We want the pressure at which the lattice parameter b of SiGe2 (Imm2) comes to 11.686 Å, give or take 0.020 Å. Calculations with PBEsol in GPAW 26.7.0 should tell us. For this study, runs are limited to 0, 2, 4 and 8 GPa, with nothing in between.

The first run, at 0 GPa, gives 11.874 Å. So far the result is too high. We know that pressure usually shortens the lattice parameters, so that points to 2 GPa as the next setting. It gives 11.778 Å. A straight line through the last two runs reaches the target at about 3.9 GPa. The nearest available setting is 4 GPa, which gives 11.692 Å. The search ends here, since this is within the tolerance. Total: three runs.